# Looking through crystals of the Cu3Au type for the right Fermi velocity

We have 8 crystals of the Cu3Au type and want one whose Fermi velocity is 3.5 ×10⁵ m/s, give or take 0.4 ×10⁵ m/s. The Fermi velocity is calculated with VASP at the HSE06 level, one crystal at a time.

Before we begin, it helps to look at the volume per atom of each candidate, known from earlier calculations.

| candidate | volume per atom (Å³) |
|---|---|
| AlPd3 | 14.549 |
| InAg3 | 18.663 |
| Ni3Sn | 12.505 |
| TiAl3 | 15.459 |
| Ag3Hg | 18.639 |
| ZnAg3 | 16.936 |
| CdAg3 | 18.407 |
| AlPt3 | 14.598 |

We can use earlier results for crystals of the Cu3Au type here: those with a larger volume per atom mostly have a higher Fermi velocity, so this guides the choice. The search starts with AlPd3, for which we obtain 5.8 ×10⁵ m/s. The result is above the target, so the next candidate should have a smaller volume per atom. We choose Ni3Sn, with 12.505 Å³, and get 3.5 ×10⁵ m/s. That is close enough to the target of 3.5 ×10⁵ m/s, so the search ends with this crystal.